For Fe2CoNi (P4/mmm), the goal is a mean nearest-neighbour distance of 2.4616 Å within 0.0005 Å, and the biaxial strain in the (001) plane that gives it is sought through EAM calculations in LAMMPS. Only the settings -2, -1, 0, +1 and +2 % were available for the runs.

The first run, at 0 %, gives 2.4591 Å. The value so far is too low. Since stretching a crystal usually moves its atoms apart, the next setting is +1 %, which gives 2.4615 Å. With this value inside the tolerance, the search stops after two runs.